The task: among 8 point defects in crystals that contain lithium, find a crystal with a maximum gap near the Fermi level of 0.815 eV, within 0.100 eV. SIESTA 5.4.2 with PBE calculates one candidate after another.

We know the change in volume per atom of each candidate from earlier calculations, and the table shows these values.

| candidate | crystal structure | defect | change in volume (%) |
|---|---|---|---|
| Li2Te | antifluorite | 6.25% As | -1.465 |
| BaSrLi2H6 | P4/mmm | 8.33% O | 0.292 |
| Li2PtH4 | I4/mmm | In-doped, cell of 28 atoms | 8.504 |
| RbLi2H3 | P-3m1 | 12.5% Mg | -0.322 |
| Li3ClO | Pm-3m | Se-doped, cell of 40 atoms | 1.068 |
| NaLiCl2O8 | Amm2 | Se-doped, cell of 24 atoms | 4.401 |
| LiZnN | half-Heusler | Hg-doped, cell of 48 atoms | 4.591 |
| Li2NbBiO6 | R-3 | 16.7% P | 33.414 |

Among point defects in crystals that contain lithium, a larger change in volume per atom mostly goes with a smaller maximum gap near the Fermi level, as earlier results show. The search uses this to choose its candidates.

1. The first candidate, Se-doped NaLiCl2O8, gives 3.538 eV.
2. The result lies above the target. We therefore turn to Li2NbBiO6 with 16.7% P, whose change in volume per atom of 33.414 % is larger, and obtain 0.533 eV.
3. Since the value is too low, we choose In-doped Li2PtH4, with a smaller change in volume per atom of 8.504 %. The calculation gives 1.727 eV.

The search ends here without a match. The results so far, together with the rule that guides the search, place the wanted crystal at a change in volume per atom between 8.504 % and 33.414 %, but none of the untried candidates falls in that range. The closest result is that of Li2NbBiO6 with 16.7% P, at 0.533 eV.